**Locating the biaxial strain in the (10-10) plane that sets the in-plane stress of ZnS (P6_3mc)**

The aim was to find the biaxial strain in the (10-10) plane that brings the in-plane stress of ZnS (P6_3mc) to 1.338 GPa, within 0.100 GPa. The calculations used PBEsol in VASP. The accessible settings are restricted to -1, -0.5, +0.5 and +1 %.

At +0.5 %, the first calculation gave 0.690 GPa. So far the result is too low. It is known that more stretching needs more tensile stress. The search therefore moves to +1 %. There the value is 1.371 GPa. This lies within the tolerance of the target value. No further runs are needed. From interpolation between the runs, exactly 1.338 GPa corresponds to about +0.976 %.